At what share of S replaced by Se does the volume per atom of LaS (rock salt) come to 25.9 Å³, within a tolerance of 0.1 Å³? Calculations with PBEsol in the unnamed code are used to find out. For this question the available runs cover 0, 25, 50, 75 and 100 % only.

The search begins at 0 %, where the result is 24.5 Å³. The opening run sat at the end of the available range and fell short of the target. Only one direction is left to try, so 25 % follows, with a result of 25.2 Å³. Taking a straight line through the previous two runs, the target falls at about 50 %, and the closest setting that can be used, 50 %, produces 25.9 Å³. This meets the target of 25.9 Å³ within the tolerance, and the search is complete.

For reference, every run mentioned so far appears below, in the sequence in which it was performed.

| share replaced (%) | volume per atom (Å³) |
|---|---|
| 0 | 24.5 |
| 25 | 25.2 |
| 50 | 25.9 |